Reaching a set volume per atom in Y3GaN4 (P3m1) by adjusting the pressure

At which pressure does the volume per atom of Y3GaN4 (P3m1) come to 15.39 Å³, within 0.10 Å³? Calculations with PBE in SIESTA answer this. At present, the runs are limited to 0, 4, 8 and 16 GPa.

The first run, at 0 GPa, gives 16.70 Å³.
It is known that pressure lowers the volume per atom. With the current value too high, the next setting is 4 GPa, and it gives 15.98 Å³.
A linear estimate from the previous two runs gives about 7.3 GPa. Next comes 8 GPa, the nearest available setting, with 15.39 Å³.
This is within the tolerance, so the search ends here.